Using GPAW with PBEsol, we search for the biaxial strain in the (001) plane at which the effective hole mass of HfTiO4 (Cmmm) equals 1.886 mₑ, allowing 0.030 mₑ. Runs can be performed at -1.6, -0.8, 0, +0.8 and +1.6 %, but not at any intermediate setting.

We start at +0.8 %, which gives 2.192 mₑ. That is above the target. A second run, at +1.6 %, gives 2.418 mₑ and shows the direction. A linear estimate from the last two results points to about -0.28 %, so we run at 0 % and obtain 2.029 mₑ. Drawing a straight line through the latest two points puts the target near -0.59 %. At -0.8 %, the closest setting, the result is 1.933 mₑ. We moved in the right direction but fell short, and try -1.6 % next. It gives 1.865 mₑ. This lies within the tolerance, which completes the search.